Using PET-OMAD-S in UPET, we look for the share of Mg replaced by Cd at which CaMg2Sb2 (P-3m1) has a shear modulus of 18 GPa, give or take 1 GPa. We can only run the calculation at 0, 25, 50, 75 and 100 %.

The first run, at 0 %, gives 27 GPa. A first run at the outermost setting gave a value that was too high. The only way to go from there is toward the other end, so we tried 25 % next and got 25 GPa. The direction was right, the distance too short. A run further along at 50 % gives 24 GPa. That moved in the right direction, though not far enough. The next run is at 75 %, further on, and gives 22 GPa. The last step helped but did not go far enough, so we move on to 100 %. The result there is 18 GPa. This is close enough to the target of 18 GPa, and the search ends after five runs.